Among 11 point defects in crystals that contain hafnium, one with a maximum gap near the Fermi level of 3.309 eV within 0.100 eV is searched for. Each candidate is calculated in turn with PBE using GPAW. The table below lists the change in volume per atom of every candidate, as obtained in earlier calculations.

| candidate | crystal structure | defect | change in volume (%) |
|---|---|---|---|
| HfSiC2 | P3m1 | 5.56% P | 3.023 |
| HfSnS4 | Imma | Sb-doped, cell of 24 atoms | 12.595 |
| HfSiO4 | I-4m2 | B-doped, +1% biaxial strain in the (001) plane, cell of 24 atoms | −3.744 |
| HfO2 | rutile | 6.25% F | 1.024 |
| MgHfAl2O6 | Imm2 | Bi-doped, cell of 40 atoms | 2.853 |
| HfSn3S8 | R-3m | 12.5% Cl | 3.417 |
| HfGeSn2O8 | Cmm2 | Bi-doped, cell of 24 atoms | 3.302 |
| HfSiSn2O8 | C2/m | Ge-doped, cell of 36 atoms | −1.989 |
| Zr3HfO8 | Amm2 | Nb-doped, cell of 24 atoms | −0.718 |
| Ca2ZrHfS6 | R3 | Se-doped, cell of 30 atoms | 0.823 |
| ZrHfTi2O8 | Pm | P-doped, cell of 24 atoms | −5.306 |

Earlier results for point defects in crystals that contain hafnium show that those with a larger change in volume per atom mostly have a smaller maximum gap near the Fermi level. This is used to guide the choice of candidates.

For B-doped HfSiO4, the first candidate, the maximum gap near the Fermi level comes out as 4.267 eV. This is too high, so a crystal with a larger change in volume per atom is taken next: Nb-doped Zr3HfO8, with −0.718 %. It gives 3.352 eV. The search among the crystals ends here, since this one fulfils the condition.